Which of 9 crystals of space group Imm2 has an effective electron mass of 0.121 mₑ, within 0.010 mₑ? The effective electron mass is calculated for one candidate at a time with r2SCAN in VASP 6.6.1. All calculations start from geometries previously relaxed with PBEsol. For each candidate, the minimum direct gap has already been calculated. These values are as follows.

| candidate | minimum direct gap (eV) |
|---|---|
| Hf2SeS3 | 0.56 |
| Zn3Te2Se | 1.68 |
| AlGa4In2P7 | 1.64 |
| AlIn2SbAs2 | 0.45 |
| LuGaO3 | 4.09 |
| AlGaInAs3 | 0.99 |
| In3AsP2 | 0.75 |
| Zn3SnO4 | 2.21 |
| Mg3Te2Se | 2.85 |

In earlier results for crystals of space group Imm2, the minimum direct gap and the effective electron mass mostly rise together, so that a larger minimum direct gap tends to accompany a larger effective electron mass. This informs the choice of candidate.

1. For the first candidate, AlGaInAs3, the effective electron mass comes out as 0.070 mₑ.
2. The last value being too low, Zn3Te2Se follows, with a larger minimum direct gap of 1.68 eV. It returns 0.121 mₑ.

This candidate satisfies the target within the tolerance, which completes the search after two runs.